For Zr3Hf2Ti3Si8 (Pmm2), the pressure is sought at which the density equals 6.51 g/cm³ within a tolerance of 0.03 g/cm³. The calculations are done with PBEsol in VASP. Calculations can be carried out only at the following settings: 0, 3, 6, 9 and 12 GPa.

The initial calculation at 12 GPa yields 6.96 g/cm³.

It is known that pressure raises the density. As the value so far is too high, the next setting lies on the side this indicates, and the run at 9 GPa gives 6.84 g/cm³.

Drawing a straight line through the last two points puts the target near 0.8 GPa. The next run is therefore made at 0 GPa, the nearest available setting, and gives 6.33 g/cm³.

A linear estimate from the last two results places the target at about 3.2 GPa. The closest setting available, 3 GPa, gives 6.49 g/cm³.

The result agrees with the target of 6.51 g/cm³ within the tolerance, so the search is complete after four runs.